Worked example: choosing from films with (100) faces by ionisation energy

We are given 11 films with (100) faces and wish to find one whose ionisation energy lies within 0.100 eV of 5.785 eV. The ionisation energy is computed for a single candidate at a time, with PBEsol in VASP.

From earlier calculations, the mean nearest-neighbour distance of each candidate is already known, as listed below.

```
candidate	crystal structure	film	mean nearest-neighbour distance (Å)
Sr4MgZnN4(100)	Cmmm	5.4 Å	2.149
Sn2SeS(100)	Pmn2_1	8.2 Å	2.624
Ga2PN(100)	Pmn2_1	5.2 Å	1.997
MgZn2Te2Se(100)	Imm2	4.3 Å	2.492
Ca2ZnN2(100)	I4/mmm	3.6 Å	1.970
Mg2SnO4(100)	Pbam	7.8 Å	2.005
HfO2(100)	P4_2/nmc	14.2 Å	2.024
Li2GeO3(100)	Cmc2_1	9.6 Å	1.797
BiSbSe3(100)	Pnma	5.8 Å	2.687
ZnO(100)	P4_2/mnm	8.3 Å	1.892
MgGeO3(100)	C2/m	16.0 Å	1.867
```

Previous results for films with (100) faces suggest that a larger mean nearest-neighbour distance generally accompanies a lower ionisation energy. The choice of candidate is guided by this.

Starting with MgZn2Te2Se(100), the calculation gives 5.596 eV. The target has not been reached, and so the next choice is Sr4MgZnN4(100), with a smaller mean nearest-neighbour distance (2.149 Å). This gives 2.936 eV. The value for Sr4MgZnN4(100) lies further from the target than before. The mean nearest-neighbour distance is evidently not all that counts, and we proceed. To bring the value up, we move to Li2GeO3(100), whose mean nearest-neighbour distance of 1.797 Å is smaller. Its result is 6.233 eV. A straight line through the last two results puts the target at a mean nearest-neighbour distance of about 1.845 Å. Of the candidates left, MgGeO3(100) (1.867 Å) comes nearest, and it gives 6.630 eV. This result for MgGeO3(100) runs against the rule of thumb, showing that other things besides the mean nearest-neighbour distance matter. The search continues. To bring the value down, we move to HfO2(100), whose mean nearest-neighbour distance of 2.024 Å is larger. Its result is 5.719 eV. This is the crystal we were looking for, so the search ends here.